The target is a change in volume per atom of 1.043 %, within 0.100 %, and the candidates are 10 indium-doped crystals. Calculations with PBEsol in VASP are run for one of them at a time.

The table below gives the distance to the site's neighbours of the candidates, as found in earlier calculations.

| candidate | crystal structure | defect | mean distance to neighbours (Å) |
|---|---|---|---|
| HfTiSi2C4 | P3m1 | In-doped, cell of 32 atoms | 2.2048 |
| ZnS | zinc blende | In-doped, cell of 32 atoms | 2.5978 |
| TiIrO4 | Cmmm | In-doped, cell of 24 atoms | 2.1197 |
| Al2CdSe4 | I4_1/amd | In-doped, cell of 28 atoms | 2.6250 |
| Si3Sn3N8 | P-6 | In-doped, cell of 28 atoms | 2.0838 |
| MgCu4Sn | F-43m | In-doped, cell of 24 atoms | 2.9556 |
| ZnCdSiO4 | I2_12_12_1 | In-doped, cell of 28 atoms | 2.0465 |
| Si3SnO8 | C2 | In-doped, cell of 24 atoms | 2.0128 |
| Mg3SeS2 | P3m1 | In-doped, cell of 24 atoms | 2.6741 |
| CaAl2Si2 | P-3m1 | In-doped, cell of 30 atoms | 2.6927 |

We are guided by earlier results for indium-doped crystals, in which those with a larger distance to the site's neighbours mostly show a smaller change in volume per atom.

For In-doped Si3SnO8, the first candidate, the change in volume per atom is 7.304 %. Since the value is too high, we pick a candidate with a larger distance to the site's neighbours. That is In-doped MgCu4Sn, at 2.9556 Å, which yields 1.093 %. The search is complete after two runs, since this crystal meets the requirement.